Calculations with PBEsol in VASP seek the share of Cd replaced by Mg at which the density of states near the Fermi level of Cd (hcp) equals 0.342 states/eV per atom, within 0.006 states/eV per atom. Calculations are available only at 0, 16.7, 50, 83.3 and 100 %.

A first calculation at 50 % yields 0.273 states/eV per atom.

The value is too low. With only one run, the direction is unclear. A run at 83.3 % gives 0.342 states/eV per atom. The value is within the tolerance of the target, so the search stopped.